Using VASP with r2SCAN+rVV10, the band gap is calculated for candidates from 11 crystals that contain oxygen, one at a time, until one reaches 3.320 eV within 0.200 eV. Note on method: the structures were relaxed with PBE ahead of, and independently of, the calculations reported here.

Each candidate's mean atomic mass is known beforehand and is given in the table below.

| candidate | structure | mean atomic mass (u) |
|---|---|---|
| VAsO4 | Cmcm | 32 |
| NbPO5 | P4/nmm | 29 |
| GaInCu2O4 | P-3m1 | 47 |
| ZrGeO4 | I-4m2 | 38 |
| Ba2ZrPbO6 | Fm-3m | 67 |
| PbTiO3 | Amm2 | 61 |
| Ca2Zn2CdO5 | R3m | 40 |
| YAlO3 | P6_3/mmc | 33 |
| Sc2AlGaO6 | Cm | 28 |
| Ba2TiRuO6 | P4/mmm | 52 |
| Ba2RuSnO6 | Fm-3m | 59 |

Among crystals that contain oxygen, a higher mean atomic mass has mostly gone with a smaller band gap in earlier results. This trend is used to choose which candidate to try.

1. The search starts with GaInCu2O4, which gives 0.593 eV.
2. This is too low, so a crystal with a lower mean atomic mass comes next: Sc2AlGaO6, whose mean atomic mass is 28 u. It gives 4.265 eV.
3. Drawing a straight line through the two latest results gives a mean atomic mass of about 33 u. YAlO3, with 33 u, is the nearest of those remaining and gives 4.152 eV.
4. With the value above the target, a candidate with a higher mean atomic mass is needed, and Ca2Zn2CdO5 (40 u) gives 1.303 eV.
5. The result lies below the target. The next choice, ZrGeO4, has a lower mean atomic mass of 38 u and gives 3.315 eV.

With this the search is complete after five runs: this is the crystal required.